Out of 14 crystals that contain antimony, I looked for one with a band gap of 4.18 eV, within 0.20 eV. Each candidate was calculated in turn using HSE06@PBE in GPAW 26.7.0. Prior to the calculations reported here, each structure was relaxed with r2SCAN.

The mean atomic mass of each candidate is already known and is listed in the table below.

```
candidate            mean atomic mass (u)
AlGa3SbAs3 (Cm)                      72.8
K2AgSbI6 (Fm-3m)                    106.9
TaSbO5 (I4mm)                        54.7
Al3InSb4 (P-43m)                     85.4
Ba2LaSbO6 (C2/m)                     63.1
Ga6SbAs3P2 (Cm)                      68.9
AlInSbAs (Pmm2)                      84.6
SbF3 (Fm-3m)                         44.7
Li2AgSbBr6 (Fm-3m)                   72.3
Al3GaInSb5 (Cm)                      87.4
Li3Sb (Fm-3m)                        35.6
AlSbO4 (I-4)                         35.5
Al3Ga3Sb4As2 (Pmm2)                  77.2
NaSbN2 (R-3m)                        43.2
```

For crystals that contain antimony, earlier results suggest that a higher mean atomic mass usually goes with a smaller band gap. This trend helped to decide which candidate to try next. The first candidate is Ba2LaSbO6, and its band gap comes out as 5.91 eV. Since the result is too high, I moved to AlInSbAs, whose mean atomic mass is higher at 84.6 u, and this gives 0.71 eV. A linear estimate based on the last two results suggests a mean atomic mass of about 70.3 u. Of the remaining crystals, Ga6SbAs3P2 (68.9 u) lies nearest to this, and its result is 0.86 eV. The closest result obtained was 5.91 eV, for Ba2LaSbO6. According to the trend in the results and the guiding rule, a mean atomic mass between 63.1 u and 68.9 u would be needed, but no candidate left to try had a value in that range, and so the search was brought to an end at this point.